**On finding a specified maximum gap near the Fermi level among point defects in crystals that contain zirconium**

The question is which of 12 point defects in crystals that contain zirconium has a maximum gap near the Fermi level of 0.941 eV, within 0.100 eV. The maximum gap near the Fermi level is calculated for one candidate at a time with r2SCAN in the unnamed plane-wave code.

For each candidate, the table below gives the change in volume per atom obtained in previous calculations.

| candidate | crystal structure | defect | change in volume (%) |
|---|---|---|---|
| Zr3Hf3N4O6 | Cm | 16.7% V | −1.7 |
| ZrSiC2 | P6_3mc | Ta-doped, cell of 32 atoms | −1.1 |
| ZrO2 | P4_2/nmc | Pt-doped, cell of 48 atoms | 1.2 |
| ZrGeO4 | P4/nbm | In-doped, cell of 24 atoms | 4.2 |
| Zr2InPd2Sb | I-42d | Co-doped, cell of 24 atoms | −1.4 |
| ZrTiO4 | Pmc2_1 | N-doped, cell of 24 atoms | 0.6 |
| ZrSe2 | P2_1/c | 12.5% Nb | −0.6 |
| BaSrZr2O6 | I-42m | Hf-doped, cell of 40 atoms | −0.2 |
| LiZrAlPd | F-43m | Hf-doped, cell of 32 atoms | −0.3 |
| ScZrAgSe4 | Imma | N-doped, cell of 56 atoms | −2.0 |
| ZrSeF2 | P4/mmm | Ti-doped, cell of 32 atoms | −2.1 |
| Ba2ZrSnO6 | Fm-3m | Sb-doped, cell of 40 atoms | 1.1 |

Earlier results for point defects in crystals that contain zirconium show that those with a larger change in volume per atom mostly have a larger maximum gap near the Fermi level. This guides the choice of the next candidate.

In-doped ZrGeO4 is calculated first and gives 4.037 eV. Being above the target, the result points to a crystal with a smaller change in volume per atom. For Hf-doped BaSrZr2O6, with −0.2 %, the calculation gives 4.094 eV. The result for Hf-doped BaSrZr2O6 moved away from the target, contrary to the rule of thumb, so the change in volume per atom alone does not determine the outcome. The search continues. Since the value is too high, the search moves to a smaller change in volume per atom and takes Ti-doped ZrSeF2 (−2.1 %), which yields 0.540 eV. The last two results, connected by a straight line, point to a change in volume per atom of about −1.9 %. The next candidate is therefore N-doped ScZrAgSe4, whose change in volume per atom of −2.0 % is closest. Its result is 0.587 eV. Being below the target, the result points to a crystal with a larger change in volume per atom. For Zr3Hf3N4O6 with 16.7% V, with −1.7 %, the calculation gives 0.917 eV. The search ends with Zr3Hf3N4O6 with 16.7% V, which gives 0.917 eV and thus meets the target of 0.941 eV.